This section searches 14 crystals that contain gold for a mean nearest-neighbour distance of 2.726 Å within 0.010 Å. Each candidate is calculated in turn with PET-OMat-S in UPET.

We start from the known mean atomic mass of the candidates, listed below.

\begin{tabular}{lrr}
\hline
candidate & structure & mean atomic mass (u) \\
\hline
AuSn2Sb2 & C2/c & 135.58 \\
FeAu7 & Fm-3m & 179.33 \\
In6CoCu2Au3 & P2/m & 122.15 \\
CuAu2 & P-3m1 & 152.50 \\
Ni3CuAu2Sn6 & P-3m1 & 112.15 \\
CuAgAu2Sn2 & Immm & 133.80 \\
In2NiAu4Sn & Pmm2 & 149.37 \\
Au3Se2 & P-42\_1m & 149.77 \\
Lu6CdAu & Pm-3 & 169.90 \\
AlAu5 & R32 & 168.64 \\
Cu3Au3Sn2 & P-6m2 & 127.37 \\
LiCdAu2Pt4 & Pmmm & 161.70 \\
InAu4Ge & P-6m2 & 162.55 \\
Fe2Ni3Au3 & Pmmm & 109.83 \\
\hline
\end{tabular}

Earlier results for crystals that contain gold show that those with a higher mean atomic mass mostly have a larger mean nearest-neighbour distance. This guides the choice of candidates. We calculate AuSn2Sb2 first and obtain 2.882 Å. The value exceeds the target, so we move to Fe2Ni3Au3, whose mean atomic mass of 109.83 u is lower. It gives 2.626 Å. A straight line through the last two results puts the target at a mean atomic mass of about 119.89 u. Of the remaining candidates, In6CoCu2Au3 comes closest, with 122.15 u, and gives 2.733 Å. The calculation for In6CoCu2Au3 gives 2.733 Å, which meets the target. The search takes three runs.